Our target is an in-plane stress of 0.5 GPa for AgBi2 (Cmcm), with a tolerance of 0.1 GPa. The setting we vary is the biaxial strain in the (010) plane, and each run uses PET-OMat-S in UPET 0.3.1. The available settings are -2.4, -1.2, +1.2 and +2.4 %. Calculations at any other setting cannot be requested.

The search begins with a run at -2.4 %, which gives -1.0 GPa.

The current value is too low. Since more stretching needs more tensile stress, the next setting has to lie on the side that corrects this, which is -1.2 %. It gives -0.5 GPa.

A linear estimate based on the last two runs points to about +1.2 %. At +1.2 %, the closest setting available, we obtain 0.5 GPa.

That is close enough to 0.5 GPa to fall within the tolerance, and the search stops after three runs.